At what thickness of a film with (001) faces does Na4SnS4 (P-42_1c) have a mean nearest-neighbour distance of 2.586 Å, within 0.001 Å? PBE runs in VASP are used to find out. The available settings are 3.5, 7, 10.5 and 14 Å, and nothing in between can be run.

At 10.5 Å, the first result is 2.594 Å. That is too high. One run cannot show which way to go, so a second one follows at 7 Å. It gives 2.593 Å. That step moved toward the target, not far enough. A run at 3.5 Å yields 2.586 Å. Close enough to 2.586 Å. The search stops after three runs.

Listed here in chronological order are all the runs just described.

```
thickness (Å),mean nearest-neighbour distance (Å)
10.5,2.594
7,2.593
3.5,2.586
```